We are looking for a crystal with an elastic constant C33 of 904.86 GPa, give or take 30.00 GPa, among 12 crystals of space group P3m1. Each candidate is calculated in turn with PBEsol, using the unnamed plane-wave code. From earlier work, the volume per atom of each candidate is as follows.

| candidate | volume per atom (Å³) |
|---|---|
| NiCuRu2 | 12.37 |
| Ta2W2CN3 | 10.43 |
| WSi3C4 | 10.93 |
| AlCuIr | 13.39 |
| Mg6TeSeS4 | 24.72 |
| GaCuAg | 14.70 |
| In6SbP5 | 26.80 |
| Zn3Te2Se | 26.03 |
| Al2PN | 14.94 |
| AlB5N6 | 6.60 |
| Ga3SbAs2 | 24.62 |
| TiCoN2 | 9.54 |

Earlier results for crystals of space group P3m1 show that those with a larger volume per atom mostly have a lower elastic constant C33, which guides the choice here. Starting with Ga3SbAs2: 126.32 GPa. That is too low, so a crystal with a smaller volume per atom is next: AlB5N6, whose volume per atom is 6.60 Å³. It gives 919.34 GPa. That matches the target of 904.86 GPa. Search closed after two runs.